**Tuning the volume per atom of RbKY2Cd2As4 (Cm) by biaxial strain in the (001) plane**

The aim was to find the biaxial strain in the (001) plane at which RbKY2Cd2As4 (Cm) attained a volume per atom of 24.7 Å³ within 0.1 Å³. Calculations were performed with PET-OMAD-S+D3(BJ) in UPET. Only the settings -1.5, 0, +1.5 and +3 % were available for the calculations.

At 0 %, the initial run resulted in 25.2 Å³. Because stretching a crystal usually gives it more volume and the last result was too high, the search proceeded to -1.5 %. This run gave 24.7 Å³. This met the target of 24.7 Å³ within the tolerance, completing the search after two runs.